For Ti8Si5Ge3 (Pm), the question is what strain along [010] under uniaxial stress gives a volume per atom of 15.416 Å³, within 0.010 Å³. Runs at different settings were calculated in MACE with MACE-MPA-0. No settings other than 0, +1, +2 and +3 % can be used in the calculations.

The value at 0 %, the first setting tried, is 15.341 Å³.
The current result is too low. From physics it is known that stretching a crystal usually gives it more volume. Following this, the next run used +2 % and gave 15.452 Å³.
A linear estimate from the last two runs gives about +1.4 %. The next run is therefore made at +1 %, the nearest available setting, and gives 15.396 Å³.
Between +1 % and +2 % there are no further settings to try, and the target of 15.416 Å³ lies between their results without either being within the tolerance. The closest result is 15.396 Å³, obtained with +1 %. A straight line between the two points crosses the target at about +1.4 %.